At which strain along [010] under uniaxial stress does CoWP (Pnma) have a volume per atom of 11.860 Å³, to within 0.004 Å³? Calculations with PBEsol in VASP are used to answer this. For now, the runs are limited to the settings -1, -0.5, 0, +0.5 and +1 %.

The first run, at +1 %, gives 11.903 Å³. So far the result is too high. It is known that stretching a crystal usually gives it more volume. Following this, the search moves to 0 % and obtains 11.860 Å³. This lies within the tolerance, so the search ends here.